The aim is to find which of 12 crystals that contain thallium has a net spin moment per atom of 2.92 μB, within 0.07 μB, calculating one candidate at a time with PBE in VASP. From earlier calculations, mean nearest-neighbour distance is already known for each candidate:

| candidate | structure | mean nearest-neighbour distance (Å) |
|---|---|---|
| La3V3Tl2C2 | P-4m2 | 2.4636 |
| LiTl2FeF6 | P-3m1 | 2.1871 |
| Cs2VTlF6 | Fm-3m | 2.3178 |
| TlFe3Se3 | P6_3/m | 2.5680 |
| Cr2TlCo | Heusler | 2.7276 |
| MnTlNi2 | Heusler | 2.6568 |
| CrTl2Ni3Se4 | P-4m2 | 2.5802 |
| TlCo3N | Pm-3m | 2.1038 |
| Nd3Tl | Cu3Au type | 3.5277 |
| TlFeO3 | R-3c | 2.0329 |
| K2VTlF6 | Fm-3m | 2.2824 |
| TlCuC2O6 | R-3 | 1.5034 |

In earlier results for crystals that contain thallium, mean nearest-neighbour distance and net spin moment per atom mostly rise together: a larger mean nearest-neighbour distance goes with a larger net spin moment per atom. This guides the choice.

The search begins with Cr2TlCo, which gives 1.89 μB. Too low. Next is Nd3Tl, whose mean nearest-neighbour distance of 3.5277 Å is larger, with a result of 2.93 μB. This crystal is the one that was looked for, and the search ends here.